**Search for a target maximum zone-centre phonon frequency without LO shift among crystals of space group P4/mmm that contain cobalt**

I look among 11 crystals of space group P4/mmm that contain cobalt for one with a maximum zone-centre phonon frequency without LO shift of 215.0 cm⁻¹, to within 6.0 cm⁻¹. Each candidate is calculated in turn with MACE-MPA-0 in MACE. The candidates with their known mean atomic mass:

```
candidate	mean atomic mass (u)
Sr2MnCoO5	41.01
Fe4Co3Pd	63.32
CoNi2PtMo4	94.40
CoNi9Pt2	81.44
Sc2AlCo	43.96
TiTaCo6	72.80
Al2CoNi	42.90
AlCo6Cu	55.52
Al4CoRh	44.96
CoPt	127.01
LaGa5Co	78.07
```

Earlier results for crystals of space group P4/mmm that contain cobalt show that those with a higher mean atomic mass mostly have a lower maximum zone-centre phonon frequency without LO shift. I use this to choose the next candidate.

1. The first crystal I calculate is Al2CoNi, with a maximum zone-centre phonon frequency without LO shift of 367.6 cm⁻¹.
2. Above target, so I go to CoNi9Pt2, with a higher mean atomic mass of 81.44 u, and get 254.5 cm⁻¹.
3. A straight line through the last two results puts the target at a mean atomic mass of about 94.90 u. Of the candidates left, CoNi2PtMo4 is nearest (94.40 u), and it gives 209.1 cm⁻¹.

This crystal meets the target of 215.0 cm⁻¹, and the search is over.